Which of these 8 films that contain vanadium has a density of states near the Fermi level of 1.190 states/eV per atom, within 0.030 states/eV per atom? I calculated the density of states near the Fermi level with PBEsol in the unnamed plane-wave code, one candidate at a time.

The table below gives the mean nearest-neighbour distance of each candidate, taken from earlier calculations.

| candidate | crystal structure | film | mean nearest-neighbour distance (Å) |
|---|---|---|---|
| NbVC2(11-20) | P-6m2 | 5.9 Å | 1.9902 |
| TiVC2(110) | P4/mmm | 16.8 Å | 2.0604 |
| VCrAs2(010) | Pmc2_1 | 18.5 Å | 2.3690 |
| V2CoRuGe2(100) | Pmn2_1 | 7.6 Å | 2.3032 |
| V2CoRhGe2(100) | Pmn2_1 | 3.7 Å | 2.3342 |
| V4W3(001) | I4/mmm | 10.6 Å | 2.5583 |
| VWN2(100) | Imm2 | 7.0 Å | 2.0350 |
| VCo2WSi2(010) | Pmc2_1 | 13.6 Å | 2.3185 |

In earlier results for films that contain vanadium, the density of states near the Fermi level is mostly higher when the mean nearest-neighbour distance is larger. This trend guides the choice. The first candidate is V2CoRuGe2(100), and its density of states near the Fermi level comes out as 0.905 states/eV per atom. To bring the value up I chose V4W3(001), with a larger mean nearest-neighbour distance (2.5583 Å). It gives 1.358 states/eV per atom. To bring the value down I chose V2CoRhGe2(100), with a smaller mean nearest-neighbour distance (2.3342 Å). It gives 1.210 states/eV per atom. This crystal is the match, and the search is finished after three runs.